Among 15 crystals of space group Cmmm, one with a density of 5.444 g/cm³, within 0.200 g/cm³, is wanted. The calculations are done with r2SCAN in VASP 6.6.1, candidate by candidate.

The following table shows the known mean atomic mass of each candidate.

```
candidate,mean atomic mass (u)
Hf2NbN3,81.98
TaTeO,108.18
Al4TeSeO4,37.85
Ca3MgO4,26.07
HfTi2N,72.06
YAlIn2N4,50.19
Al3Rh5,74.44
Sc5InN6,35.30
Al2Mo,49.97
CaZnCu4,59.94
Ir2RuWO8,66.45
Al4RuMo,50.82
AlWSe4,87.78
TiTaAl6,48.84
Pd2Ru3Si3Ge2,74.56
```

The choice of candidate is guided by earlier results for crystals of space group Cmmm, in which a higher mean atomic mass mostly came with a higher density. The first candidate is TaTeO, with a density of 9.672 g/cm³. That is too high. Moving to a lower mean atomic mass, we take HfTi2N, whose mean atomic mass is 72.06 u. Its result is 8.079 g/cm³. The value lies above the target. We therefore choose a crystal with a lower mean atomic mass, namely TiTaAl6 (48.84 u), which gives 5.188 g/cm³. From a linear estimate, a mean atomic mass of about 50.90 u should hit the target. Of the remaining crystals, Al4RuMo is closest at 50.82 u, and its result is 5.841 g/cm³. Since the result is above the target, we look for a lower mean atomic mass. Al2Mo, at 49.97 u, gives 5.530 g/cm³. This result meets the tolerance, so this crystal is the one we wanted.